This section determines the biaxial strain in the (001) plane at which the density of Ba2HfTiO6 (Fm-3m) reaches 7.169 g/cm³, within 0.020 g/cm³. The answer is obtained from PBEsol calculations in VASP 6.6.1. The available runs are restricted to the settings 0, +0.8, +1.6 and +2.4 %.

Starting at 0 %, the calculation returns 7.372 g/cm³. The last value was too high. Because stretching a crystal usually lowers its density, the search continued at +0.8 %, where the value is 7.293 g/cm³. Drawing a straight line through the two most recent results gives about +2.06 % for the target. The run at +2.4 %, the nearest available setting, gives 7.131 g/cm³. Because the target falls between the results for +0.8 % and +2.4 %, the calculation is repeated at +1.6 %, between them, giving 7.212 g/cm³. Neither +1.6 % nor +2.4 %, which are neighbours among the available settings, gives a result within the tolerance, although the target of 7.169 g/cm³ lies between them. The nearest is +2.4 % with 7.131 g/cm³. Interpolating linearly, the target would be reached at about +2.02 %.